This section looks at the transverse speed of sound of Li3NbS4 (P-43m). We look for the share of S replaced by Te where it equals 1.51 km/s, within 0.04 km/s. All runs use PBEsol in VASP. The runs are limited to 0, 25, 50 and 75 %.

The first result, at 50 %, is 1.34 km/s.
The result is too low. One run is not enough to show the direction. So we also run at 0 %, which gives 1.86 km/s.
We draw a straight line through the last two results. It meets the target at about 34 %. So we run at 25 %, the closest available setting, and get 1.53 km/s.
This is within the tolerance, and the search is finished.